At which biaxial strain in the (0001) plane does the volume per atom of C (P6_3/mmc) come to 8.71 Å³, within 0.01 Å³? This is determined from GFN1-xTB calculations carried out in tblite. Within the present scheme, calculations are possible exclusively at 0, +0.5, +1 and +1.5 %.

The search begins at 0 %, where the value is 8.55 Å³. The current value is too low. It is known that stretching a crystal usually gives it more volume. The search therefore moves to +0.5 %, which yields 8.63 Å³. The straight line through the two most recent results meets the target at roughly +1.00 %. At +1 %, the nearest setting that can be used, the calculation gives 8.71 Å³. The target, 8.71 Å³, is thus reached within the tolerance after three runs.

All runs discussed in this section are summarised in the table below, in the order of execution.

```
strain (%)  volume per atom (Å³)
0                           8.55
0.5                         8.63
1                           8.71
```